The question here is which share of Sb replaced by As brings the lattice parameter b of AlGa2InSb4 (Pm) to 4.31 Å, with a tolerance of 0.02 Å. The runs were done with r2SCAN in the unnamed code. Keep in mind that runs can be done only at 0, 25, 50, 75 and 100 %.

The search begins with a run at 0 %, which gives 4.40 Å.

Starting from an extreme setting gave a value that is too high. That leaves settings on one side only, and the next run, with 50 %, gives 4.23 Å.

A linear estimate from the last two runs puts the target near 26 %. We run at 25 %, the closest setting available, and get 4.32 Å.

That is within the tolerance, which ends the search after three runs.